Finding the share of Rb replaced by Cs at which RbF (rock salt) reaches a target mean nearest-neighbour distance

We sought the share of Rb replaced by Cs at which the mean nearest-neighbour distance of RbF (rock salt) reaches 2.961 Å, within 0.009 Å, using r2SCAN calculations in the unnamed code. Within this study, runs can be made at 0, 25, 50, 75 and 100 % and at no other setting.

The first run, at 100 %, gives 3.006 Å.

75 % was tried next, because the first run, made at the end of the range of settings, gave a value that was too high and left candidates on one side only. It gave 2.967 Å.

This lies within the tolerance, and the search for 2.961 Å ended after two runs.